Using VASP 6.6.1 with r2SCAN, the formation energy is calculated for candidates from 14 crystals that contain lead, one at a time, until one reaches -2.60 eV/atom within 0.10 eV/atom.

The candidates and their mean nearest-neighbour distance, as obtained in earlier calculations, are tabulated below.

```
candidate   structure  mean nearest-neighbour distance (Å)
Zn5PbS6          P3m1                               2.3708
CdAg2Pb         F-43m                               3.0429
Sc2PbB2O7         R32                               1.6077
PbSe2          I4/mcm                               2.6525
CdPbSe2          P3m1                               2.7280
Pb5Se4S          Immm                               3.0506
SnPb5Se3S3       C2/m                               2.9914
MgAg2Pb      P6_3/mmc                               2.8302
MgCdGePbO6         R3                               1.9824
GeSn4PbSe6       C2/m                               2.8954
Hf5Ge3PbC3       P3m1                               2.3472
LaTiAlPbO6      F-43m                               2.0749
SiSnPbC          P3m1                               2.3265
Si2SnPbO8        Imm2                               1.8114
```

For crystals that contain lead, previous results indicate that the formation energy is mostly higher where the mean nearest-neighbour distance is larger, and the search makes use of this.

The first candidate is PbSe2, whose formation energy comes out at -0.41 eV/atom. The result lies above the target. The next choice, Si2SnPbO8, has a smaller mean nearest-neighbour distance of 1.8114 Å and gives -2.00 eV/atom. This is too high, so a crystal with a smaller mean nearest-neighbour distance comes next: Sc2PbB2O7, whose mean nearest-neighbour distance is 1.6077 Å. It gives -2.81 eV/atom. The search ends without a match. Judging by the results so far and the rule used to guide the search, the sought crystal should have a mean nearest-neighbour distance between 1.6077 Å and 1.8114 Å, yet none of the untried candidates falls within that range. The closest result was that of Sc2PbB2O7, at -2.81 eV/atom.